We search for the biaxial strain in the (11-20) plane at which the volume per atom of TaWMo2Se8 (P-6m2) reaches 19.98 Å³ within 0.03 Å³, using PBE+D3(BJ) calculations in VASP. The available settings are limited to -1.5, -1, -0.5 and 0 %.

We start at 0 % and obtain 20.16 Å³. We know that stretching a crystal usually gives it more volume. As the present value is too high, the search continues with -1 % and obtains 19.82 Å³. A linear estimate from the last two runs places the target near -0.53 %. We run the closest available setting, -0.5 %, and obtain 19.99 Å³. This value is within the tolerance, which ends the search.